This memo tracks a search over 16 crystals of space group R3m. Target band gap: 2.55 eV, within 0.10 eV. Runs use PBE in CP2K 2026.2, one crystal at a time. All geometries come from a prior relaxation with LDA. Known mean atomic mass for all candidates:

| candidate | mean atomic mass (u) |
|---|---|
| B4Sb2AsN | 47 |
| Al3GaInN5 | 34 |
| Al2Ga2In3P7 | 54 |
| ZnHgTeS | 106 |
| ZrWSiN | 79 |
| ZrTa3AlC5 | 72 |
| HfSi2N4 | 42 |
| CaHfO2F2 | 48 |
| Zn3Cd2Se2S3 | 68 |
| Al3Ga4InSb8 | 91 |
| InAgAsI | 106 |
| HgPbTeS | 142 |
| HfSi4GeN8 | 34 |
| ZrMoSiN | 57 |
| ZrTaSiN | 79 |
| YInAgAu3 | 150 |

The choice follows a trend seen in earlier results. For crystals of space group R3m, those with a higher mean atomic mass mostly have a smaller band gap. The first run is on B4Sb2AsN. It gives 0.00 eV. Too low, so we look for a lower mean atomic mass. Al3GaInN5 has 34 u. It gives 2.57 eV. That matches the target of 2.55 eV. This is the crystal sought.